Control of the minimum direct gap of Mg5PbSe3S3 (Cm) by the pressure

Using WC in GPAW, we determine the pressure at which Mg5PbSe3S3 (Cm) attains a minimum direct gap of 2.377 eV, to within 0.020 eV. Before these calculations, the crystal structures are relaxed with r2SCAN. We compute this quantity only at 0, 2, 4 and 8 GPa.

A first calculation at 8 GPa gives 1.939 eV. Because the first run sits at an extreme setting and its value falls short of the target, every remaining candidate lies on one side. The next run uses 2 GPa and yields 2.422 eV.

With the target between the values at 2 GPa and 8 GPa, the next run goes to 4 GPa. It yields 2.379 eV. This result lies within the tolerance, and the search ends. By interpolation between the runs, the exact target of 2.377 eV corresponds to about 4.02 GPa.